# Finding the share of Se replaced by S that gives CaSeO3 (Pnma) a chosen lattice parameter a

At which share of Se replaced by S does the lattice parameter a of CaSeO3 (Pnma) reach 6.76 Å, within 0.01 Å? Calculations with PBE in VASP 6.6.1 answer this. Calculations are available only at 0, 25, 50, 75 and 100 %.

The first run, at 50 %, gives 6.65 Å. This is too low. One run does not show which way to go. A second run is made at 100 %. It gives 6.76 Å. The result lies within the tolerance. No further runs were needed.